For Hf2GeSnO8 (Immm), the aim was to find the biaxial strain in the (100) plane at which the density came to 8.038 g/cm³, to within 0.008 g/cm³. This was done by calculations with r2SCAN, using the unnamed plane-wave code. Only the settings -0.5, 0, +0.5 and +1 % were open to calculation.

The value obtained in the first run, at +0.5 %, was 7.987 g/cm³. So far the result had been too low. It is known that stretching a crystal usually lowers its density. The search therefore moved to −0.5 %, and this gave 8.098 g/cm³.

By a linear estimate through the last two points, the target lay at about +0.04 %. At 0 %, the nearest setting that could be used, the result was 8.043 g/cm³. This lay within the tolerance of the target, and the search ended there after three runs.

All calculations mentioned in this section appear below, listed in the sequence in which they were run.

```
strain (%)  density (g/cm³)
0.5                   7.987
−0.5                  8.098
0                     8.043
```